## The Fermi velocity of crystals of space group P4mm that contain platinum and a search for a set value

The task is to find, among 12 crystals of space group P4mm that contain platinum, a crystal whose Fermi velocity is 2.175 ×10⁵ m/s within 0.100 ×10⁵ m/s. Each candidate is calculated in turn with PBEsol, using Quantum ESPRESSO. Before the search, the mean nearest-neighbour distance of each candidate is known from previous calculations, as listed below.

\begin{tabular}{lr}
\hline
candidate & mean nearest-neighbour distance (Å) \\
\hline
TiAlCoPt & 2.5704 \\
TiAlPt2 & 2.5780 \\
Co2NiPt & 2.4379 \\
NiPtRu2 & 2.5935 \\
PdPtGe2 & 2.5232 \\
CoPtSiGe & 2.4035 \\
CuPtIrRu & 2.6255 \\
Zr2ZnPt & 2.7830 \\
TiPtRuW & 2.5752 \\
Ti2CuPt & 2.6096 \\
AlCoNiPt & 2.4706 \\
MnFeNiPt & 2.5266 \\
\hline
\end{tabular}

Earlier results hold a useful trend for crystals of space group P4mm that contain platinum. Their Fermi velocities mostly rise with their mean nearest-neighbour distances, so a larger mean nearest-neighbour distance points to a higher Fermi velocity, and this guides the choice.

For the first candidate, TiAlCoPt, the result is 2.912 ×10⁵ m/s. Above the target: the next choice is MnFeNiPt, with a smaller mean nearest-neighbour distance of 2.5266 Å, giving 3.551 ×10⁵ m/s. The step to MnFeNiPt went the wrong way, contrary to the rule of thumb. The mean nearest-neighbour distance is only part of the picture. As the result was above the target, the next candidate needed a smaller mean nearest-neighbour distance. AlCoNiPt, with 2.4706 Å, gave 2.347 ×10⁵ m/s. The linear estimate from the last two results places the target near a mean nearest-neighbour distance of 2.4626 Å. The closest candidate left is Co2NiPt (2.4379 Å), which yields 2.182 ×10⁵ m/s. The match is within the tolerance, so the search over crystals is complete.